# Adjusting biaxial strain in the (10-10) plane to set the volume per atom of MgTe (wurtzite)

Target: volume per atom of MgTe (wurtzite) equal to 35.50 Å³, tolerance 0.10 Å³. Variable: biaxial strain in the (10-10) plane. Method: PBE. Program: GPAW 26.7.0. Runs are available only at the following settings: -3, -1.5, 0, +1.5 and +3 %.

At 0 %, the calculated value is 34.38 Å³. As stretching a crystal usually gives it more volume, a value that is too low indicates on which side to continue. The next run uses +1.5 % and yields 34.90 Å³.

A straight line through the last two runs reaches the target at about +3.2 %. The nearest available setting is +3 %, which gives 35.43 Å³. This value lies within the tolerance around the target of 35.50 Å³, so the search stops here.

Runs, in chronological order:

| strain (%) | volume per atom (Å³) |
|---|---|
| 0 | 34.38 |
| 1.5 | 34.90 |
| 3 | 35.43 |